Finding the biaxial strain in the (001) plane that gives Cs2KInI6 (Fm-3m) a wanted density

For Cs2KInI6 (Fm-3m), the density is to be brought to 3.718 g/cm³, within 0.010 g/cm³, by choosing the biaxial strain in the (001) plane. Calculations with MACE-MPA-0 in MACE 0.3.16 at different settings settle the question. Calculations are available only at -2.4, -1.2, 0, +1.2 and +2.4 %, so the answer has to be chosen from among these settings.

We begin at 0 % and obtain 3.871 g/cm³. As the value we have is too high, we use the fact that stretching a crystal usually lowers its density to decide where to go next. This points to +2.4 %, for which the calculation gives 3.725 g/cm³. This meets the target of 3.718 g/cm³ within the tolerance, which ends the search.